This search looks for the pressure at which the isotopically pure lattice thermal conductivity at 300 K of SiC (R3m) comes to 499.79 W/(m K), within 10.00 W/(m K), using PBEsol in VASP. The search is limited to the settings 0, 5, 10 and 20 GPa.

The first run, at 0 GPa, gives 431.67 W/(m K). Because the first run already sits at an extreme setting and its value is too low, the search can only move in one direction. The next run takes 5 GPa and yields 503.13 W/(m K). The target of 499.79 W/(m K) is met within the tolerance, so no further run is needed.